Which of these 10 crystals of three elements has an elastic constant C44 of 27.90 GPa, give or take 5.00 GPa? One candidate at a time, N12 calculations in VASP 6.6.1 answer that. The table below lists the formation energy of each candidate, as known from earlier calculations.

<table>
<tr><th>candidate</th><th>formation energy (eV/atom)</th></tr>
<tr><td>AlAuTe2 (I-42d)</td><td>−0.188</td></tr>
<tr><td>BaSiO3 (cubic perovskite)</td><td>−2.537</td></tr>
<tr><td>BeCu3S4 (P-43m)</td><td>−0.281</td></tr>
<tr><td>MgTiO3 (R3c)</td><td>−2.891</td></tr>
<tr><td>BaGeO3 (cubic perovskite)</td><td>−2.131</td></tr>
<tr><td>BaTiO3 (cubic perovskite)</td><td>−3.055</td></tr>
<tr><td>LiGaSe2 (I-42d)</td><td>−0.847</td></tr>
<tr><td>MgHgTe2 (I-42d)</td><td>−0.389</td></tr>
<tr><td>MgSiO3 (R3c)</td><td>−2.665</td></tr>
<tr><td>LuAuO2 (P6_3/mmc)</td><td>−2.168</td></tr>
</table>

Going by earlier results for crystals of three elements, those with a higher formation energy mostly have a lower elastic constant C44. This guides which one to try.

The first candidate is BaTiO3, and its elastic constant C44 comes out as 126.48 GPa. With the last result too high, LiGaSe2 follows (formation energy −0.847 eV/atom, which is higher), and it gives 28.67 GPa. It falls within the tolerance, so the crystal has been found.